The question is which of 9 crystals that contain lead has a maximum zone-centre phonon frequency without LO shift of 576 cm⁻¹, within 20 cm⁻¹. The maximum zone-centre phonon frequency without LO shift is calculated with BEEF-vdW in VASP, one candidate at a time. Below is the mean atomic mass of each candidate, known before the search.

| candidate | structure | mean atomic mass (u) |
|---|---|---|
| NbAlPb2O6 | Fm-3m | 63 |
| MgSnPbTe3 | P3m1 | 122 |
| Sr2PbO4 | I4/mmm | 64 |
| FeCo2Pb | Heusler | 95 |
| MgSnPbS3 | P3m1 | 74 |
| CdPbP2 | I-42d | 95 |
| ZrPbN2 | R-3m | 82 |
| MgBePb2As4 | I-4 | 93 |
| Fe2CoPb | F-43m | 94 |

The choice of candidate relies on earlier results for crystals that contain lead. In those results, the maximum zone-centre phonon frequency without LO shift is mostly lower where the mean atomic mass is higher. First, Fe2CoPb is calculated. It gives 205 cm⁻¹. The last result is too low. A lower mean atomic mass should help, so NbAlPb2O6 (63 u) is calculated. It gives 768 cm⁻¹. The linear estimate for the mean atomic mass is about 74 u. Of the remaining crystals, MgSnPbS3 is closest, at 74 u. The value is 274 cm⁻¹. The last two results, joined by a straight line, suggest a mean atomic mass of about 67 u. Sr2PbO4 is nearest among those left, at 64 u. It gives 582 cm⁻¹. The result is within the tolerance of the target. This crystal is the answer, found after four runs.